**Finding the biaxial strain in the (0001) plane that gives Se (P3_221) a chosen band gap**

The question is at which biaxial strain in the (0001) plane the band gap of Se (P3_221) reaches 1.119 eV, within 0.020 eV. Calculations with HSE06@PBE in GPAW are used to answer it. Before these calculations, all structures had been relaxed with PBE+D3(BJ). Calculations are available only at -2, -1, 0, +1 and +2 %.

At 0 %, the first calculation gives 1.009 eV. Since the value is too low and one run gives no trend, a further run follows at +1 %. It gives 1.112 eV. With this value the target is reached within the tolerance. The search is complete.